### Screening crystals that contain yttrium by formation energy

The aim is to find, among 11 crystals that contain yttrium, a crystal whose formation energy is −0.5705 eV/atom within 0.0700 eV/atom. We use MACE-MPA-0 in MACE and calculate one candidate at a time. Earlier calculations give the mean nearest-neighbour distance for every candidate, as listed here.

| candidate | structure | mean nearest-neighbour distance (Å) |
|---|---|---|
| YAlBi2O6 | P4/mmm | 2.1138 |
| YIn3O6 | R3 | 2.1679 |
| YAl4Ga3N8 | Cm | 1.9317 |
| CsYNi4As4 | C2/m | 2.4995 |
| YAl2BN4 | P3m1 | 1.8329 |
| YCo4Ni | Cmmm | 2.4764 |
| Y3Sc4InN8 | Pm | 2.2903 |
| Y6ScBN8 | P2/m | 2.2744 |
| YBiH2O4 | Pm | 1.6504 |
| YGaIn2N4 | Pmm2 | 2.2657 |
| YCu2 | Imma | 2.6463 |

In earlier results for crystals that contain yttrium, a larger mean nearest-neighbour distance usually came with a higher formation energy. The search makes use of this.

First we calculate YAl2BN4 and obtain −0.8503 eV/atom. That falls short. A crystal with a larger mean nearest-neighbour distance is next, namely YAl4Ga3N8 at 1.9317 Å, giving −1.0270 eV/atom. The result for YAl4Ga3N8 moved away from the target, against the rule of thumb. So the mean nearest-neighbour distance is not all that counts. We continue the search. Since the value is too low, we move to YAlBi2O6, which has a larger mean nearest-neighbour distance (2.1138 Å). The result is −1.9657 eV/atom. With YAlBi2O6, we moved away from the target, which the rule of thumb did not predict. The mean nearest-neighbour distance alone does not decide the outcome. The search continues. Since the value is too low, we move to YCu2, which has a larger mean nearest-neighbour distance (2.6463 Å). The result is −0.2707 eV/atom. A linear estimate from the last two results places the target near a mean nearest-neighbour distance of 2.5521 Å. The closest remaining candidate is CsYNi4As4, with 2.4995 Å. It gives −0.5343 eV/atom. So this is the crystal that matches the target of −0.5705 eV/atom, and the search ends.